This page records a search among 10 indium-doped crystals for a change in volume per atom of 0.90 % (tolerance 0.10 %). Calculations were done one by one with r2SCAN in the unnamed plane-wave code.

The distance to the site's neighbours of each candidate is already known from earlier calculations, and I list it in the table below.

| candidate | crystal structure | defect | mean distance to neighbours (Å) |
|---|---|---|---|
| Zn2CdHgSe2S2 | Pm | In-doped, cell of 32 atoms | 2.5916 |
| Hg3TeS2 | P3m1 | In-doped, cell of 24 atoms | 2.6205 |
| Zr2HfTiO8 | I-4 | In-doped, cell of 48 atoms | 2.0971 |
| Si3N4 | P31c | In-doped, cell of 28 atoms | 2.0373 |
| ZnMoO4 | P2/c | In-doped, cell of 24 atoms | 2.1534 |
| Ag2HgSnTe2Se2 | Fmm2 | In-doped, cell of 32 atoms | 2.7055 |
| MgPb5Se4S2 | C2/m | In-doped, cell of 48 atoms | 3.0175 |
| MgGa3Ni4 | R-3m | In-doped, cell of 32 atoms | 2.5832 |
| SiGeSn2 | P3m1 | In-doped, cell of 32 atoms | 2.6107 |
| MgGa2O4 | Imma | In-doped, cell of 56 atoms | 2.0396 |

Among indium-doped crystals, a larger distance to the site's neighbours has mostly gone with a smaller change in volume per atom in earlier results, so I let that guide which candidate to try. The first candidate is In-doped MgPb5Se4S2, and its change in volume per atom comes out as -0.51 %. To bring the value up I chose In-doped Ag2HgSnTe2Se2, with a smaller distance to the site's neighbours (2.7055 Å). It gives -0.44 %. Too low. I moved to In-doped MgGa3Ni4, whose distance to the site's neighbours is smaller at 2.5832 Å, and got 1.72 %. A straight line through the last two results puts the target at a distance to the site's neighbours of about 2.6296 Å. The nearest candidate left is In-doped Hg3TeS2 (2.6205 Å), and it gives 0.94 %. This is the crystal I was looking for, so the search ends here.